This search looks for a maximum zone-centre phonon frequency without LO shift of 223.06 cm⁻¹, within 20.00 cm⁻¹, among 11 crystals of space group P4/mmm. Each candidate is calculated in turn with vdW-DF-cx in SIESTA. Known values of the volume per atom, from earlier calculations, are listed for each candidate in the table.

```
candidate  volume per atom (Å³)
ZrNbCN                   11.623
YPbPTe                   28.174
MgZnO2                    9.767
AlCu                     13.351
Zr2CN                    12.391
CoNi                     10.482
Ga2Cu                    15.441
RhIr                     13.868
VGa                      13.773
InSnTe2                  31.419
HfTiN2                   10.604
```

The choice of candidates follows a trend in earlier results for crystals of space group P4/mmm. There, a larger volume per atom mostly comes with a lower maximum zone-centre phonon frequency without LO shift.

ZrNbCN is calculated first. The result is 598.97 cm⁻¹. The result is too high. We therefore pick a crystal with a larger volume per atom: YPbPTe, at 28.174 Å³. It gives 177.25 cm⁻¹. Since the value is below the target, we try Ga2Cu, with a smaller volume per atom of 15.441 Å³. This gives 236.84 cm⁻¹. It matches 223.06 cm⁻¹ within the tolerance. The search ends after three runs.